Locating a wanted maximum atomic spin moment among crystals with the spinel structure

Calculations with PBE+U in VASP search 11 crystals with the spinel structure for a maximum atomic spin moment of 2.85 μB, within 0.20 μB, one candidate at a time.

Earlier calculations supply the volume per atom for all candidates, and the table below lists them.

| candidate | volume per atom (Å³) |
|---|---|
| Ti2CoO4 | 11.1 |
| MnTl2O4 | 15.1 |
| BeNi2O4 | 8.8 |
| BeCo2O4 | 8.2 |
| In2CoO4 | 13.2 |
| MnGa2O4 | 11.3 |
| Cr2CdO4 | 12.0 |
| AlFe2O4 | 10.4 |
| FeNi2O4 | 10.4 |
| MnSn2O4 | 14.9 |
| MgCo2O4 | 9.7 |

The choice follows a trend from earlier results for crystals with the spinel structure: those with a larger volume per atom mostly have a larger maximum atomic spin moment.

The first candidate is BeCo2O4, and its maximum atomic spin moment is 0.00 μB. Since the value is too low, the search moves to Cr2CdO4, whose volume per atom is larger at 12.0 Å³. Its result is 2.99 μB. This meets the target of 2.85 μB, so this crystal is the one sought.